Which of these 13 indium-doped crystals has a substitution energy of -0.54 eV, within 0.08 eV? I calculated the substitution energy with SevenNet-0 in SevenNet, one candidate at a time.

From earlier calculations I have the distance to the site's neighbours for every candidate:

\begin{tabular}{lrrr}
\hline
candidate & crystal structure & defect & mean distance to neighbours (Å) \\
\hline
CoNiRuGe6 & P3m1 & In-doped, cell of 36 atoms & 2.88 \\
SiGe & zinc blende & In-doped, cell of 32 atoms & 2.58 \\
TiZnO3 & R3c & In-doped, cell of 40 atoms & 2.20 \\
Nb2SnC & P6\_3/mmc & In-doped, cell of 32 atoms & 3.14 \\
WN & P6\_3/mmc & In-doped, cell of 32 atoms & 2.33 \\
Al3Ga4As5P2 & R3m & In-doped, cell of 42 atoms & 2.61 \\
Hf8Al3Ge & P422 & In-doped, cell of 24 atoms & 2.91 \\
Al2SiO5 & Pnma & In-doped, cell of 32 atoms & 2.00 \\
AlGa2As3 & P6\_3mc & In-doped, cell of 36 atoms & 2.63 \\
Li4GaAu2Pb & R3m & In-doped, cell of 32 atoms & 3.01 \\
Ir5Sn7 & I4mm & In-doped, cell of 36 atoms & 2.77 \\
SrNb2PbO6 & P4/mmm & In-doped, cell of 40 atoms & 3.00 \\
TiTaAl6 & Cmmm & In-doped, cell of 32 atoms & 2.90 \\
\hline
\end{tabular}

Among indium-doped crystals, a larger distance to the site's neighbours has mostly gone with a lower substitution energy in earlier results, so I let that guide which candidate to try.

I started with In-doped Ir5Sn7, which gives 0.23 eV. Too high. I moved to In-doped SrNb2PbO6, whose distance to the site's neighbours is larger at 3.00 Å, and got -0.53 eV. This crystal fits the target within the tolerance, and I stopped the search after two runs.